**The minimum direct gap of ZnCdBr2Cl2 (Cm) as a function of biaxial strain in the (100) plane: work so far**

The question for ZnCdBr2Cl2 (Cm) is at which biaxial strain in the (100) plane its minimum direct gap reaches 3.11 eV, within 0.01 eV. We answer it with PBE+D3(BJ) calculations in VASP 6.6.1. The available settings are 0, +1, +2 and +3 %, and any answer must come from this list.

At +3 %, the starting point, the result is 2.97 eV. The first run already used the setting at the end of the range, and its value came out too low. Only settings on one side remain, so the next run used +2 %, which gave 3.11 eV. The value is within the tolerance, and we stopped the search at this point, after two runs in total.